Ti2BrN2Cl (Pmm2): biaxial strain in the (001) plane required for a given mean nearest-neighbour distance

For Ti2BrN2Cl (Pmm2), which biaxial strain in the (001) plane gives a mean nearest-neighbour distance of 2.1826 Å within 0.0010 Å? Calculations with PBE+D3(BJ) in VASP 6.6.1 decide. The admissible settings are -1.5, -0.75, 0, +0.75 and +1.5 %, and no others.

First run, at -1.5 %: 2.1546 Å. The value is too low. Given that stretching a crystal usually moves its atoms apart, the appropriate next setting is -0.75 %. The run with -0.75 % gives 2.1645 Å. The last two runs, joined by a straight line, put the target near +0.62 %. Run at +0.75 %, the closest available: 2.1784 Å. A straight line through the last two runs reaches the target at about +1.20 %. The nearest available setting is +1.5 %, which gives 2.1822 Å. This is close enough to the target, and the search ends here after four runs.